At which biaxial strain in the (11-20) plane does the mean nearest-neighbour distance of GaN (wurtzite) come to 1.931 Å, within 0.002 Å? Calculations with PET-MAD-S 1.6 in UPET are used to answer this. Runs are possible at -1.5, 0, +1.5 and +3 % only, so the answer has to be one of these settings.

A first run is made at 0 % and gives 1.945 Å.

It is known that stretching a crystal usually moves its atoms apart. With the current value too high, this points to -1.5 %, and the result there is 1.930 Å.

This is within the tolerance, and the search ends after two runs.

Interpolation between the runs puts the setting for exactly 1.931 Å at about -1.40 %.